This entry follows a search through 14 bismuth-doped crystals for a change in volume per atom of 1.17 %, within 0.20 %. Each candidate is calculated in turn with PET-OMat-S, using UPET. Earlier calculations have already provided the distance to the site's neighbours for all candidates. They are:

\begin{tabular}{lrrr}
\hline
candidate & crystal structure & defect & mean distance to neighbours (Å) \\
\hline
BaPtSb & P-6m2 & Bi-doped, cell of 24 atoms & 2.7723 \\
Hf3Ge3N8 & P-6 & Bi-doped, cell of 28 atoms & 2.2093 \\
Si & Ia-3 & Bi-doped, cell of 64 atoms & 2.7138 \\
SiGeSn & P3m1 & Bi-doped, cell of 24 atoms & 2.8405 \\
CaMgF4 & P4/mmm & Bi-doped, cell of 24 atoms & 2.4922 \\
Si2Ge3SnN8 & Pm & Bi-doped, cell of 28 atoms & 2.1671 \\
MgAu2Sn2Pb & R3m & Bi-doped, cell of 24 atoms & 3.2884 \\
SiGe & R3m & Bi-doped, cell of 30 atoms & 2.6816 \\
Cd3TeS2 & P3m1 & Bi-doped, −3\% biaxial strain in the (0001) plane, cell of 24 atoms & 2.8553 \\
ZnGeN2 & R3m & Bi-doped, cell of 28 atoms & 2.3215 \\
TaNbSi2C4 & P3m1 & Bi-doped, cell of 32 atoms & 2.3153 \\
In3SbP2 & P3m1 & Bi-doped, cell of 24 atoms & 2.8742 \\
GeSn2Te2Se & P3m1 & Bi-doped, cell of 24 atoms & 2.8770 \\
In2SbAs & P3m1 & Bi-doped, cell of 36 atoms & 2.9039 \\
\hline
\end{tabular}

In earlier results for bismuth-doped crystals, the ones with a larger distance to the site's neighbours have mostly had a smaller change in volume per atom. We use this to pick the next candidate. We start with Bi-doped In2SbAs, which gives 0.53 %. The result is below the target, so the next candidate should have a smaller distance to the site's neighbours. Bi-doped BaPtSb, with 2.7723 Å, comes out at 0.87 %. The last two results, joined by a straight line, point to a distance to the site's neighbours near 2.6562 Å. Of the remaining crystals, Bi-doped SiGe fits best (2.6816 Å). Its result is 2.53 %. Drawing a straight line through the last two points, the target should sit near a distance to the site's neighbours of 2.7559 Å. Bi-doped Si is nearest among those left, with 2.7138 Å, and comes out at 1.33 %. With 1.33 %, Bi-doped Si reaches the target. It took four runs.